This section determines the thickness of a film with (11-20) faces at which Ge3C (P3m1) has a mean nearest-neighbour distance of 2.0316 Å, to within 0.0040 Å, using PET-OMat-S calculations in UPET. Only a fixed set of settings could be run, namely 3.6, 5.4, 7.2 and 9 Å.

A first run at 5.4 Å resulted in 2.0592 Å.

The value was too high. Since one run alone does not indicate the direction, a second run followed at 3.6 Å, giving 2.0307 Å. Since this value lies within the tolerance, no further runs were needed, and the search took two runs in total.